# Matching a wanted density within crystals of space group P-6m2

We are looking among 14 crystals of space group P-6m2 for one with a density of 20.42 g/cm³, give or take 0.40 g/cm³. Each candidate is calculated separately with PBEsol in VASP. Listed below is the known mean atomic mass for each of the candidates.

| candidate | mean atomic mass (u) |
|---|---|
| InAu2HgSn | 166 |
| LiIn3Co6Sb3 | 82 |
| BaAlGe | 79 |
| In2Ni3Ag | 86 |
| SiGeO4 | 27 |
| Y2Mg3In3 | 74 |
| CaLiAs | 41 |
| Re3W | 186 |
| AlInAs2 | 73 |
| Ti6AlSn | 54 |
| CaTiN2 | 29 |
| Si3Ge | 39 |
| TaAlCo6 | 70 |
| Ti4TaN5 | 44 |

The choice follows a trend seen for crystals of space group P-6m2. Earlier results show that a higher mean atomic mass mostly comes with a higher density.

Starting with Ti6AlSn, we get 5.36 g/cm³. The result falls short, so we pick Re3W, whose mean atomic mass is higher at 186 u. We get 20.66 g/cm³. That is close enough to 20.42 g/cm³. This crystal is the answer, and the search took two runs.